Task: tune the biaxial strain in the (100) plane until PbTiO3 (P4mm) has a maximum zone-centre phonon frequency without LO shift of 573 cm⁻¹, within 2 cm⁻¹. All runs are WC in SIESTA. The available settings are limited to -1.5, -0.75, 0, +0.75 and +1.5 %, and the answer must be sought among these.

At 0 % the first run comes out at 592 cm⁻¹. Above target. A second run at -0.75 % should show the direction. It gives 582 cm⁻¹. Drawing a straight line through the last two points puts the target near -1.43 %. So next is -1.5 %: 574 cm⁻¹. Close enough to 573 cm⁻¹, so we're done.